## Finding the pressure that gives NiSb (NiAs type) a target maximum zone-centre phonon frequency without LO shift

I searched for the pressure at which the maximum zone-centre phonon frequency without LO shift of NiSb (NiAs type) comes to 324.46 cm⁻¹, with a tolerance of 4.00 cm⁻¹, running PBEsol in the unnamed plane-wave code. I can only run the calculations at 0, 5, 10, 15 and 20 GPa, so the answer has to come from one of those settings.

I started at 10 GPa and got 308.64 cm⁻¹.
This is below the target, but one run isn't enough to know where to go, so the second run was at 20 GPa, giving 341.81 cm⁻¹.
A linear estimate from the last two runs gives roughly 14.8 GPa, so the next run was at 15 GPa, the closest I can do, with 326.11 cm⁻¹.
That meets the target within the tolerance, after three runs.